# Point defects in crystals that contain oxygen with a prescribed maximum gap near the Fermi level

Among 10 point defects in crystals that contain oxygen, one with a maximum gap near the Fermi level of 0.465 eV, within 0.100 eV, is sought. Candidates are calculated one at a time with PBEsol in GPAW 26.7.0.

For each candidate the change in volume per atom is known from earlier calculations and appears in the following table.

```
candidate   crystal structure                                                             defect  change in volume (%)
AuBiO3                   Ama2                                                            16.7% N                 -0.73
LaYAl2O6                  R32                                         Sn-doped, cell of 40 atoms                  4.16
Si3GeO8                  Cmmm                                          F-doped, cell of 24 atoms                  3.41
La2O3                  P6/mmm  N-doped, +2% biaxial strain in the (0001) plane, cell of 30 atoms                  0.42
W3MoO12                  Pmm2                                         Ta-doped, cell of 32 atoms                  1.03
BaSrScTaO6              F-43m                                         Pb-doped, cell of 40 atoms                  3.23
HfSiO4               I4_1/amd                                         Pb-doped, cell of 36 atoms                  1.22
Sr2HfTiO6                I4/m                                                            16.7% N                  1.90
NaNO3                    R-3c                                                           16.7% Cl                 26.90
ZrO2                   rutile                       25% F, +1% biaxial strain in the (001) plane                  1.11
```

Among point defects in crystals that contain oxygen, a larger change in volume per atom has mostly come with a larger maximum gap near the Fermi level in earlier results, which guides the selection. For Ta-doped W3MoO12, the first candidate, the maximum gap near the Fermi level comes out as 0.638 eV. Since the result lies above the target, the next candidate should have a smaller change in volume per atom. The choice is AuBiO3 with 16.7% N (-0.73 %), giving 0.433 eV. With this value inside the tolerance, the search is complete after two runs.